GeSnO4 (Cmmm): finding the strain along [010] under uniaxial stress that gives the wanted maximum zone-centre phonon frequency without LO shift

We want the maximum zone-centre phonon frequency without LO shift of GeSnO4 (Cmmm) to be 820.0 cm⁻¹, give or take 4.0 cm⁻¹. The setting we change is the strain along [010] under uniaxial stress. Each run is a PBEsol calculation in VASP. The calculations can be done at -3, -1.5, 0, +1.5 and +3 %. No other settings are available.

First run: at 0 %, we get 773.5 cm⁻¹. Too low. We do not yet know which way the setting should move. A second run at -1.5 % gives 794.0 cm⁻¹.

A straight line through the last two runs reaches the target at about -3.4 %. The nearest available setting is -3 %. It gives 819.4 cm⁻¹. Target met: -3 % gives 819.4 cm⁻¹. In total we made three runs.